**Determination of the pressure required for a target lattice parameter c in Ti2O (CdI2 type)**

The lattice parameter c of Ti2O (CdI2 type) was calculated with tblite at the GFN1-xTB level for several values of the pressure, until a value of 4.7464 Å was reached within 0.0020 Å. Runs can be performed only at the settings 0, 2, 4 and 6 GPa, and no intermediate values are accessible.

The first calculation, performed at 0 GPa, yielded 4.7891 Å. The value obtained so far was too high. Since pressure usually shortens the lattice parameters, the search moved to 4 GPa, which gave 4.7595 Å. A straight line through the last two runs reaches the target at about 5.8 GPa. The nearest available setting, 6 GPa, gave 4.7461 Å. Agreement within the tolerance was thereby reached after three runs, and the search was ended.